Consider ZrNbCN (P4mm). Calculations with PBE in the unnamed plane-wave code are used to find the strain along [001] under uniaxial stress at which its mean nearest-neighbour distance equals 2.2198 Å, to within 0.0040 Å. Runs are available only at -3, -1.5, 0, +1.5 and +3 %, and no intermediate settings may be used.

At 0 %, the starting point, the result is 2.2483 Å.

At this stage the value is too high. It is known that stretching a crystal usually moves its atoms apart, and so the setting -3 % should bring the value closer to the target. The run gives 2.1896 Å.

The straight line through the two latest runs meets the target at about -1.5 %. Taking the nearest available setting, -1.5 %, we find 2.2208 Å.

This falls within the tolerance, and with it the search ends after three runs in all.